The search asks which of 10 crystals that contain nitrogen has a minimum direct gap of 1.862 eV, within 0.080 eV. The minimum direct gap is calculated with RPBE+D3 in GPAW, one candidate at a time. The crystal structures used here had already been relaxed with PBE+D3(BJ) before these calculations were run. Before any calculation of the target property, the mean atomic mass of every candidate was already available, as listed below.

| candidate | mean atomic mass (u) |
|---|---|
| AlBAsN (P-6m2) | 32 |
| AlB5Sb3N3 (C2) | 41 |
| AlB5P3N3 (C2) | 18 |
| GaB5P2N4 (Amm2) | 20 |
| AlB5As3N3 (C2) | 29 |
| AlB3N4 (Pmm2) | 14 |
| GaBAsN (P-6m2) | 42 |
| AlB5N6 (P-6m2) | 14 |
| AlGa5N6 (P-6m2) | 38 |
| InBAsN (P-6m2) | 54 |

Earlier results for crystals that contain nitrogen show that those with a higher mean atomic mass mostly have a smaller minimum direct gap, and this guided the choice of candidates.

The first candidate is AlB5As3N3, which gives 1.577 eV.

The result is too low. A crystal with a lower mean atomic mass is chosen next, namely GaB5P2N4, with 20 u, and the calculation gives 0.843 eV.

Contrary to the rule of thumb, GaB5P2N4 took the value further from the target. The mean atomic mass evidently does not decide the outcome by itself, and the search goes on. Since the value lies below the target, the search moves to a lower mean atomic mass and takes AlB5N6 (14 u), which yields 2.683 eV.

A linear estimate from the last two results suggests a mean atomic mass of about 17 u. Among the crystals not yet calculated, AlB5P3N3 is the closest, at 18 u, and its result is 1.881 eV.

With this the search ended, since this crystal meets the target of 1.862 eV, after four runs in total.